Searching crystals that contain indium for a wanted shear modulus

We search 12 crystals that contain indium for one whose shear modulus equals 17 GPa within 4 GPa. Each candidate in turn gets a calculation with PET-OMAD-S in UPET 0.3.1. The table below lists the formation energy of every candidate, taken from earlier calculations.

```
candidate,formation energy (eV/atom)
Ga2InBAs4 (Pm),-0.057
Ga2InN3 (P3m1),-0.343
Al3In (Cu3Au type),0.132
Al7InSb2As2P4 (Cm),-0.337
Sc2Al3InN6 (Cm),-1.216
Al4GaIn2N7 (Imm2),-0.883
AlIn2AsP2 (Cm),-0.292
Ga2In3As2P3 (Imm2),-0.244
Lu3InN4 (I4/mmm),-1.167
ScIn2N3 (P-3m1),-0.575
Na3YIn2S6 (C2/m),-1.223
InAs (NiAs type),-0.020
```

Earlier results for crystals that contain indium guide the search. In these crystals, the shear modulus is mostly lower when the formation energy is higher. The first candidate, Al7InSb2As2P4, gives 33 GPa. This is too high, so the next candidate has a higher formation energy: Ga2In3As2P3, with -0.244 eV/atom. It gives 32 GPa. Too high, so we pick a crystal with a higher formation energy, namely Ga2InBAs4 at -0.057 eV/atom. It yields 39 GPa. Ga2InBAs4 does not follow the rule of thumb: its result lies further from the target, so more than the formation energy matters. A higher formation energy should bring the value down, so we try Al3In (0.132 eV/atom) and find 17 GPa. The crystal thus fulfils the condition, and the search ends after four runs.